Locating a prescribed effective electron mass within crystals of three elements

The aim is to find, among 13 crystals of three elements, one with an effective electron mass of 0.33 mₑ, within 0.02 mₑ. Candidates are calculated one after the other with mTASK in VASP 6.6.1. All calculations start from structures relaxed earlier with HSE06. The table lists the minimum direct gap of every candidate, taken from earlier calculations.

<table>
<tr><th>candidate</th><th>minimum direct gap (eV)</th></tr>
<tr><td>LiScO2 (R-3m)</td><td>6.611</td></tr>
<tr><td>Ba3SnO4 (Amm2)</td><td>3.658</td></tr>
<tr><td>AlCuO2 (R-3m)</td><td>3.358</td></tr>
<tr><td>CdSiP2 (I-42d)</td><td>2.349</td></tr>
<tr><td>TaAgO3 (cubic perovskite)</td><td>3.092</td></tr>
<tr><td>ScAuO2 (R-3m)</td><td>3.052</td></tr>
<tr><td>SrSnO3 (Imma)</td><td>3.405</td></tr>
<tr><td>BaTiO3 (Amm2)</td><td>3.890</td></tr>
<tr><td>Ag2SiTe3 (Cmc2_1)</td><td>1.467</td></tr>
<tr><td>NaScO2 (R-3m)</td><td>5.542</td></tr>
<tr><td>Hf2CN4 (P-3m1)</td><td>3.685</td></tr>
<tr><td>CuScO2 (R-3m)</td><td>3.200</td></tr>
<tr><td>ScAgO2 (R-3m)</td><td>4.101</td></tr>
</table>

Previous results on crystals of three elements indicate that the effective electron mass is mostly larger when the minimum direct gap is larger. This trend directs the search.

First, CuScO2 is calculated. Result: 0.71 mₑ. Too high. A crystal with a smaller minimum direct gap is chosen, Ag2SiTe3 (1.467 eV), and gives 0.20 mₑ. Linear estimate from the last two results: a minimum direct gap of about 1.909 eV. The closest remaining candidate is CdSiP2, at 2.349 eV. Result: 0.35 mₑ. This crystal is the one sought, and the search stops after three runs.